The question for LiH (rock salt) is at which strain along [110] under uniaxial stress its volume per atom reaches 7.865 Å³, within 0.020 Å³. We answer it with PBE calculations in ABINIT. For this study, runs are limited to -3, -1.5, 0, +1.5 and +3 %, with nothing in between.

We start at 0 % and get 8.069 Å³. So far the result is too high. We know that stretching a crystal usually gives it more volume, so that points to -3 % as the next setting. It gives 7.857 Å³. The search ends here, since this is within the tolerance. Total: two runs. Interpolated between runs, the setting for exactly 7.865 Å³ comes to about -2.89 %.